Looking among 9 films that contain gallium for an electron affinity of 4.63 eV within 0.03 eV. Electron affinity is calculated for one candidate at a time, with LDA in VASP. The table gives the band gap of each candidate, taken from earlier calculations.

```
candidate,crystal structure,film,band gap (eV)
Al2Ga2In2As5P(11-20),–,"8 Å, P at the surface",1.040
GaAl3As4(11-20),R3m,10.0 Å,0.675
Ga3Sb2As(100),I-4m2,4.2 Å,0.740
AlGa2In2As5(010),Cm,4.1 Å,1.518
GaInBiAs(11-20),P3m1,4.3 Å,1.321
AlGaO3(100),C2/m,11.5 Å,3.254
GaIn2AsP2(010),Imm2,12.2 Å,0.879
Ga3AlAs4(010),Cm,4.0 Å,1.744
Ga2Te3(010),Cc,14.2 Å,0.423
```

The choice is guided by earlier results for films that contain gallium: where the band gap is larger, the electron affinity is mostly smaller.

Start with Al2Ga2In2As5P(11-20). Its electron affinity is 4.31 eV. The result is too low, so Ga2Te3(010) follows, its band gap smaller at 0.423 eV. Result 4.64 eV. This crystal lies within tolerance of the target, and the search is complete.